Problem: find the biaxial strain in the (010) plane for which the mean nearest-neighbour distance of ZnAl2Ni (P2_1/m) is 2.480 Å, within 0.003 Å. Method: calculations with PET-OMat-S, carried out in UPET. Only the settings -2, -1, 0, +1 and +2 % are available for the runs, so the answer has to be one of these.

The search begins with a run at 0 %, which gives 2.467 Å. It is known that stretching a crystal usually moves its atoms apart. Since the value so far is too low, this points the search toward +1 %, and that setting gives 2.481 Å. This meets the target: at +1 % we obtain 2.481 Å, after two runs in total.